Finding the biaxial strain in the (10-10) plane that gives SiGe (P6_3mc) a target density

This search looks for the biaxial strain in the (10-10) plane at which SiGe (P6_3mc) reaches a density of 3.843 g/cm³, within 0.004 g/cm³. I ran the calculations with PBEsol in GPAW. My runs are restricted to a fixed set of settings, namely -0.5, 0, +0.5 and +1 %.

The first run, at 0 %, gave 3.904 g/cm³. The value so far is too high. Since stretching a crystal usually lowers its density, I moved to +0.5 %, which gave 3.875 g/cm³. A straight line through the last two runs reaches the target at about +1.05 %. The nearest available setting is +1 %, which gave 3.845 g/cm³. The result lies within the tolerance of the target, so no further runs are needed.